The pressure is varied until the volume per atom of ZrHf2TiO8 (Cm) lies within 0.03 Å³ of 13.38 Å³. The volume per atom is obtained with r2SCAN in VASP. Only the settings 0, 2, 4 and 8 GPa are available for calculation.

At 4 GPa, the first run yields 13.11 Å³. The search has so far given a value that is too low. We used the fact that pressure lowers the volume per atom to choose the next setting. That setting is 2 GPa. The result is 13.24 Å³. A linear estimate from the last two runs places the target near −0.2 GPa. The run at 0 GPa, the nearest available setting, gives 13.38 Å³. The target is met within the tolerance. The search ends with this run.